We want to find, among 12 crystals of space group R-3m, one with a density of 3.085 g/cm³, give or take 0.400 g/cm³. Candidates are calculated one after another with PBE in VASP.

We already have the mean atomic mass for all the candidates. It is given in the table below.

| candidate | mean atomic mass (u) |
|---|---|
| Bi2TeO4 | 87.08 |
| Si3S2 | 29.68 |
| MoCl | 65.70 |
| TaH4 | 37.00 |
| SrHf | 133.06 |
| Al3As2 | 46.16 |
| CaB6 | 14.99 |
| Ti2W3 | 129.45 |
| FePt4 | 167.23 |
| Mn2RuSe4 | 75.26 |
| WHCl6 | 49.69 |
| MgCd2Te3 | 105.32 |

Earlier results for crystals of space group R-3m show that those with a higher mean atomic mass mostly have a higher density, which guides the choice. The first candidate is Bi2TeO4, and its density comes out as 9.035 g/cm³. This is above the target, so we move to a crystal with a lower mean atomic mass, namely Si3S2 (29.68 u), which gives 2.668 g/cm³. The last two results, taken on a straight line, reach the target at a mean atomic mass of approximately 33.44 u. The candidate closest to this value is TaH4 (37.00 u), for which the result is 6.720 g/cm³. Outcome: no match. The mean atomic mass being sought should lie between 29.68 u and 37.00 u, judging by the results and the rule behind the search, yet no untried candidate has a mean atomic mass in that interval. The best we managed was 2.668 g/cm³, for Si3S2.